Among 13 crystals of two elements, we looked for an elastic constant C33 of 495.52 GPa to within 20.00 GPa, calculating one candidate at a time with PET-MAD-S 1.6 in UPET 0.3.1.

The table below lists the volume per atom of each candidate, taken from earlier calculations.

```
candidate  structure  volume per atom (Å³)
ZrAg5         P4/mmm                18.337
GeSn        wurtzite                29.053
NbRu2         I4/mmm                15.097
Ta8C5           R-3m                13.099
SiGe          P6_3mc                21.407
WP           WC type                14.517
TiO2          rutile                10.399
NaN3            R-3m                14.348
Cu5Mo         P6_322                12.311
Al3Mo4        P6/mmm                14.934
TiAl3         I4/mmm                15.645
GeSn3          P-4m2                32.294
RbI3          I4/mmm                43.325
```

Earlier results had shown that, for crystals of two elements, the volume per atom and elastic constant C33 mostly move in opposite directions, a larger volume per atom going with a lower elastic constant C33. This informed the choice. The first candidate was Cu5Mo, and its elastic constant C33 came out as 292.75 GPa. The value was below the target. We moved to a smaller volume per atom and took TiO2 (10.399 Å³), which gave 477.81 GPa. The target was met by TiO2 at 477.81 GPa.